Using r2SCAN+rVV10 in VASP 6.6.1, we look for the pressure at which ScGe3BiTe6 (R3m) has a mean nearest-neighbour distance of 2.8613 Å, give or take 0.0040 Å. Runs are limited to 0, 2, 4 and 6 GPa, and no other setting can be chosen.

The search begins with a run at 0 GPa, which gives 2.8694 Å. So far the result is too high, and pressure usually brings the atoms closer together. The search therefore moves to 2 GPa, on the side that corrects this, and obtains 2.8500 Å. No available setting meets the tolerance. The neighbouring settings 0 GPa and 2 GPa bracket the target of 2.8613 Å, yet both miss it. Of these, 0 GPa comes closest with 2.8694 Å. Interpolating linearly between their results puts the target at about 0.8 GPa.